Mean nearest-neighbour distance of AlGaBiAs (I2_12_12_1) as a function of biaxial strain in the (001) plane

This section describes a search for the biaxial strain in the (001) plane that brings the mean nearest-neighbour distance of AlGaBiAs (I2_12_12_1) to 2.5071 Å, within 0.0020 Å. All runs use LDA in CP2K 2026.2. The set of admissible settings is restricted to -2, -1, 0, +1 and +2 %.

At 0 %, the starting point, the calculation returns 2.5159 Å. The present value is too high. As stretching a crystal usually moves its atoms apart, the appropriate next setting is -2 %. The calculation at this setting gives 2.4992 Å. From the last two points, a linear estimate puts the target at roughly -1.1 %. Using -1 %, the nearest available setting, the calculation gives 2.5075 Å. As this lies within the tolerance, the search terminates here.